**The effective electron mass of crystals that contain oxygen: finding a suitable crystal**

Our task is to find, among 14 crystals that contain oxygen, a crystal whose effective electron mass equals 0.34 mₑ within 0.02 mₑ. Calculations with r2SCAN in the unnamed plane-wave code are carried out for one candidate at a time. The minimum direct gap of each candidate is known from earlier calculations and is listed in the following table.

| candidate | structure | minimum direct gap (eV) |
|---|---|---|
| Zr3SiO8 | P4/mmm | 1.252 |
| LaSbO4 | Pbcn | 3.852 |
| Zr3GeO8 | C222 | 4.300 |
| ScIn3O6 | R3 | 2.893 |
| ScAlGa2O6 | R3 | 4.882 |
| Ta2O5 | Pmmn | 3.513 |
| LaTaPb2O6 | I4/m | 2.288 |
| Sr3Hf2O7 | I4/mmm | 4.414 |
| ScAl2GaO6 | P-3m1 | 4.169 |
| K6Si2O7 | P2_1/c | 4.261 |
| Ba2TiSnO6 | Pmm2 | 3.153 |
| Ba3SrNb2O9 | P-3m1 | 3.512 |
| LiSbO3 | R-3 | 4.014 |
| Zr2Sn3O10 | Cmmm | 3.105 |

Among crystals that contain oxygen, a larger minimum direct gap has mostly gone together with a larger effective electron mass in earlier results. We use this tendency to choose among the candidates. For ScAl2GaO6, the first candidate, the effective electron mass is found to be 0.46 mₑ. Too high a value calls for a smaller minimum direct gap. The next candidate is LaSbO4, at 3.852 eV, and it yields 0.55 mₑ. The result for LaSbO4 has moved away from the target, contrary to the rule of thumb. Evidently the minimum direct gap is not all that determines the outcome. The search continues. Since the value is too high, the next candidate should have a smaller minimum direct gap. We choose Ba3SrNb2O9 (3.512 eV), which gives 0.91 mₑ. Contrary to the guide, the value for Ba3SrNb2O9 departs from the target. The minimum direct gap does not account for everything, and the search is continued. Since the value is too high, the next candidate should have a smaller minimum direct gap. We choose LaTaPb2O6 (2.288 eV), which gives 0.36 mₑ. The value is within the tolerance of the target, and this crystal is the one sought.